**Candidate search by volume per atom across crystals of space group R3m**

Target: a volume per atom of 36.09 Å³, within 0.60 Å³, among 9 crystals of space group R3m. Each candidate is calculated in turn with PET-OMAD-S in UPET. Each candidate's mean atomic mass is available beforehand, as listed here.

<table>
<tr><th>candidate</th><th>mean atomic mass (u)</th></tr>
<tr><td>Ga2In5As6N</td><td>84.08</td></tr>
<tr><td>Tl3AsSe3</td><td>132.14</td></tr>
<tr><td>AgBiTe2</td><td>143.01</td></tr>
<tr><td>MgSiGe</td><td>41.67</td></tr>
<tr><td>Al2GaInN4</td><td>36.82</td></tr>
<tr><td>Ga4In4Bi4SbAs3</td><td>120.04</td></tr>
<tr><td>Al2B3As5</td><td>46.10</td></tr>
<tr><td>In5SbAsP3</td><td>86.37</td></tr>
<tr><td>RbLaAsCl</td><td>83.69</td></tr>
</table>

Guided by earlier results for crystals of space group R3m, where a higher mean atomic mass mostly came with a larger volume per atom, the search picks candidates accordingly.

In5SbAsP3 was calculated first and gives 27.63 Å³.

With the result too low, the search moves to Tl3AsSe3, whose mean atomic mass is 132.14 u, a higher value. It yields 27.80 Å³.

The value is below target. A higher mean atomic mass should help, so AgBiTe2 (mean atomic mass 143.01 u) was run next and gives 36.36 Å³.

The crystal meets the requirement, so no further candidates are checked. Total: three runs.